Searching crystals that contain gallium for a target minimum optical phonon frequency

The aim is to find, among 15 crystals that contain gallium, one with a minimum optical phonon frequency of 63.03 cm⁻¹, to within 3.00 cm⁻¹. Candidates are calculated one after another with PET-OMat-S, using UPET. For each candidate, the bulk modulus is already available from earlier work. The table lists them.

| candidate | structure | bulk modulus (GPa) |
|---|---|---|
| AlGa5Sb4As2 | Cm | 48.5 |
| AlGa2As2N | Imm2 | 83.8 |
| NbGaCo2 | P4/mmm | 185.4 |
| GdGa2Cu | Cmmm | 77.3 |
| AlGa5Bi6 | Cm | 36.0 |
| Nb2GaRh | Pmmm | 173.3 |
| Y2AlGaCo8 | Cmmm | 120.2 |
| Ga4Sb2AsP | Pm | 52.6 |
| GaInN2 | R-3m | 173.0 |
| Ga4In3P7 | R3m | 66.0 |
| SrGa2CdPd | P4/nmm | 56.5 |
| MgScGaSnN4 | Pm | 129.3 |
| Al4GaN5 | R3m | 186.2 |
| Cr4GaSiC2 | P-6m2 | 183.1 |
| GaCoAgAu | P4mm | 113.2 |

For crystals that contain gallium, earlier results suggest that bulk modulus and minimum optical phonon frequency rise together: a higher bulk modulus usually means a higher minimum optical phonon frequency. This is how the candidates are chosen. For Cr4GaSiC2, the first candidate, the result is 98.40 cm⁻¹. Since the value lies above the target, we take MgScGaSnN4, whose bulk modulus is lower at 129.3 GPa. Its result is 100.70 cm⁻¹. Contrary to the rule of thumb, MgScGaSnN4 lands further from the target. The bulk modulus is clearly not all that counts. We continue. Since the value lies above the target, we take Ga4In3P7, whose bulk modulus is lower at 66.0 GPa. Its result is 34.77 cm⁻¹. A straight line through the last two results puts the target at a bulk modulus of about 93.1 GPa. Of the crystals left, AlGa2As2N comes nearest, at 83.8 GPa, and gives 70.77 cm⁻¹. A linear estimate through the last two points gives a bulk modulus of about 80.0 GPa. The remaining crystal closest to that is GdGa2Cu, at 77.3 GPa. It comes out at 63.99 cm⁻¹. This crystal is the one that was looked for, so the search stops here.